Searching crystals of space group Imm2 that contain sulfur for a given formation energy

Consider 11 crystals of space group Imm2 that contain sulfur. Using r2SCAN in VASP, we calculate the formation energy candidate by candidate until one reaches −0.701 eV/atom within 0.020 eV/atom. Before any calculation, the mean atomic mass of all candidates is known. It is listed below.

```
candidate	mean atomic mass (u)
Zn5Te2Se2S	77
Cd3Se2S	88
CdHg4S5	108
SnPb2SeS2	113
In2GeTe2S2	89
Mg2CdSe2S	59
CdHg2Se2S	117
Cd5TeSe3S	96
AlGaTeS2	58
In2Se2S	84
BeCd2SeS2	63
```

The search is guided by a trend seen in earlier results for crystals of space group Imm2 that contain sulfur. In these, the ones with a higher mean atomic mass mostly have a higher formation energy as well.

The search opens with AlGaTeS2, whose formation energy is −0.873 eV/atom. We are below the target and therefore move to a higher mean atomic mass. For Zn5Te2Se2S, at 77 u, we find −0.725 eV/atom. The straight line through the two latest results meets the target at a mean atomic mass of about 80 u. Among the remaining crystals In2Se2S, with 84 u, is closest, and its result is −0.688 eV/atom. With this result the search ends, since the crystal matches the target of −0.701 eV/atom.